From a set of 13 crystals that contain gallium, a crystal with a minimum direct gap of 2.02 eV, within 0.07 eV, is to be found. For this, MS2 calculations in GPAW 26.7.0 are carried out on one candidate after another. Structural relaxation had been performed separately, with PBE, before the values reported here were computed.

The candidates are listed below together with their mean atomic mass, which is known in advance.

| candidate | structure | mean atomic mass (u) |
|---|---|---|
| GaAlAs2 | P3m1 | 62 |
| GaIn3S6 | R3 | 61 |
| GaAlSb2 | R3m | 85 |
| Ga4In4As3P5 | Cm | 70 |
| GaAlSb2 | Pmc2_1 | 85 |
| Ga2AsP | Pmn2_1 | 61 |
| Al2GaInO6 | P-6m2 | 33 |
| LiGaO2 | R-3m | 27 |
| Ga3SbP2 | Imm2 | 65 |
| Ga4B3P7 | Cm | 38 |
| GaAlN2 | P4/mmm | 31 |
| GaCuSeS | Pmm2 | 61 |
| Al2GaSb2As | P3m1 | 74 |

Among crystals that contain gallium, earlier results indicate that a higher mean atomic mass mostly goes with a smaller minimum direct gap. The search uses this as a guide.

1. Beginning with GaAlN2, the calculation yields a minimum direct gap of 2.18 eV.
2. As the value is too high, a candidate with a higher mean atomic mass is selected, namely Al2GaInO6, with 33 u. Its result is 2.05 eV.

With this result inside the tolerance, the search identifies this crystal as the one sought.